## The pressure that gives SrCaSn2O6 (Fm-3m) a chosen minimum direct gap

For SrCaSn2O6 (Fm-3m), the aim is to locate the pressure at which the minimum direct gap equals 1.388 eV within 0.030 eV. The runs below were done with PBE+D3 in SIESTA 5.4.2. For this question the available runs cover 0, 2.5, 5 and 7.5 GPa only.

At 0 GPa, the starting point, the calculation yields 0.796 eV.

The opening run sat at the end of the available range and fell short of the target. Only one direction is left to try, so 2.5 GPa follows, with a result of 1.006 eV.

By a linear estimate from the last two runs, the target should lie near 7.0 GPa. Using the closest available setting, 7.5 GPa, gives 1.401 eV.

This meets the target of 1.388 eV within the tolerance, and the search is complete.